This section determines the biaxial strain in the (0001) plane that brings the mean nearest-neighbour distance of Sc2Te2Se (P-6m2) to 2.8324 Å, to within 0.0030 Å, using PBE as implemented in VASP. Calculations are available only at the settings -2, -1, 0, +1 and +2 %.

The search begins at 0 %, where the result is 2.8057 Å. It is established that stretching a crystal usually moves its atoms apart. Since the value so far is too low, the search moved to +1 %, where the calculation gave 2.8185 Å. A linear estimate from the last two results places the target near +2.1 %. The closest setting that can be used is +2 %, and it yields 2.8312 Å. The result falls within the tolerance, which ends the search after three runs.